Picking out one of the crystals that contain carbon with a given shear modulus

Which of these 11 crystals that contain carbon has a shear modulus of 127.4 GPa, give or take 5.0 GPa? We go through them one by one, computing the shear modulus with PET-MAD-S 1.6 in UPET.

To start with, this is the formation energy of each candidate from earlier calculations:

```
candidate,formation energy (eV/atom)
TaNb4C3N2 (Amm2),-0.8125
Ti4VC2N3 (R3m),-1.5013
TaNb2CN2 (C2),-1.0964
Hf2Nb2C3N (R3m),-1.1057
Ta3WC2 (P3m1),-0.5556
Zr4Hf3C2N5 (I4mm),-1.7270
Li3AgB4C4 (P2/m),-0.2635
Nb2WCN2 (C2),-0.8290
WSiC2 (P-4m2),0.3645
Hf2Ta3C5 (I4/mmm),-0.8939
Hf4BC3 (Pm-3m),-0.9438
```

For crystals that contain carbon, earlier results show that the formation energy and the shear modulus mostly move in opposite directions, with a higher formation energy going along with a lower shear modulus, and that guides the search.

Beginning with TaNb2CN2, we get a shear modulus of 197.6 GPa. We're above the target, so we pick Li3AgB4C4, whose formation energy of −0.2635 eV/atom is higher. That gives 65.0 GPa. Following a straight line through the last two results lands at a formation energy near −0.6555 eV/atom. Ta3WC2, at −0.5556 eV/atom, is the nearest remaining match, and it gives 126.3 GPa. With 126.3 GPa, Ta3WC2 meets the target of 127.4 GPa. The search took three runs.